## Setting the mean nearest-neighbour distance of KNbSe2 (P6_3/mmc) by biaxial strain in the (0001) plane

Task: find the biaxial strain in the (0001) plane at which the mean nearest-neighbour distance of KNbSe2 (P6_3/mmc) reaches 2.780 Å, within 0.002 Å. Calculations use PBE in VASP. The run grid is fixed at -3, -2, -1 and 0 %. Points between these settings cannot be run.

First run, at -1 %: 2.786 Å. The value so far is too high. Since stretching a crystal usually moves its atoms apart, the next setting is -2 %. It gives 2.777 Å. The target 2.780 Å sits between the results for -2 % and -1 %. These settings are neighbours, and no setting lies between them. Neither result is within the tolerance. Best result: 2.777 Å, from -2 %. Estimated crossing point on a straight line: about -1.7 %.